### Screening crystals of three elements for a target minimum direct gap

This search looked for a crystal among 13 crystals of three elements whose minimum direct gap was 1.134 eV to within 0.200 eV. Each candidate was calculated separately with r2SCAN+D3(BJ)-ATM in the unnamed code.

For each candidate, volume per atom was available from earlier calculations and is shown here.

| candidate | structure | volume per atom (Å³) |
|---|---|---|
| Sc3InO6 | R-3 | 11.88 |
| LaLuS3 | Pnma | 24.06 |
| LiTaS3 | R3c | 18.82 |
| GaInSb2 | Pmn2_1 | 31.47 |
| H16C11S2 | P-1 | 8.91 |
| MgCO3 | R-3c | 9.21 |
| NbAlO4 | Pbcn | 9.99 |
| GaIn4P5 | R3m | 24.39 |
| Zr4TiO10 | Immm | 10.58 |
| CdH2O2 | P-3m1 | 9.81 |
| Sn2As2O7 | Fd-3m | 12.14 |
| GaInSe2 | P-6m2 | 27.22 |
| MgZn3S4 | P3m1 | 20.09 |

The choice was guided by earlier results for crystals of three elements: in most of them, a larger volume per atom came with a smaller minimum direct gap.

For the first candidate, Sn2As2O7, the calculated minimum direct gap was 2.719 eV.

Being too high, the value called for a crystal with a larger volume per atom. MgZn3S4, at 20.09 Å³, was chosen and gave 2.926 eV.

Contrary to the rule of thumb, MgZn3S4 moved the result away from the target. This showed that volume per atom alone did not decide the outcome, and the search went on. Being too high, the value called for a crystal with a larger volume per atom. GaInSe2, at 27.22 Å³, was chosen and gave 1.037 eV.

The tolerance was met with this crystal, and the search ended.